Elastic constant C13 of crystals that contain strontium: search for a target value

The aim is a crystal among 11 crystals that contain strontium whose elastic constant C13 is 21.72 GPa, within 1.00 GPa. The elastic constant C13 is obtained with PET-OMAD-S in UPET for one candidate after another. Earlier calculations give the volume per atom for every candidate, as listed below.

```json
[
  {"candidate": "BaSrPt2As2 (P-3m1)", "volume per atom (Å³)": 24.290},
  {"candidate": "SrAgO2 (P4/mmm)", "volume per atom (Å³)": 14.504},
  {"candidate": "SrCuO2 (P4/mmm)", "volume per atom (Å³)": 12.931},
  {"candidate": "Sr6GaP5 (P6_3/mcm)", "volume per atom (Å³)": 30.968},
  {"candidate": "SrMg4Si3 (P4/mmm)", "volume per atom (Å³)": 21.647},
  {"candidate": "SrZnCuGe2 (I-4m2)", "volume per atom (Å³)": 18.705},
  {"candidate": "SrHg2AsP (P4mm)", "volume per atom (Å³)": 27.354},
  {"candidate": "SrAs2S6 (P-31m)", "volume per atom (Å³)": 23.091},
  {"candidate": "SrScB4C4 (P4/m)", "volume per atom (Å³)": 10.109},
  {"candidate": "SrMg2Sb2 (P-3m1)", "volume per atom (Å³)": 29.520},
  {"candidate": "SrHfSb2Te2 (P4mm)", "volume per atom (Å³)": 27.494}
]
```

Among crystals that contain strontium, a larger volume per atom has mostly gone with a lower elastic constant C13 in earlier results. The search uses this to pick the next candidate.

The first candidate is SrMg4Si3, with an elastic constant C13 of 30.37 GPa.

With the value too high, the next candidate is SrHfSb2Te2, with a larger volume per atom (27.494 Å³). It yields 26.87 GPa.

Since the value is above the target, Sr6GaP5 is chosen for its larger volume per atom of 30.968 Å³. Its result is 21.55 GPa.

This is the crystal that was looked for, and the search ends.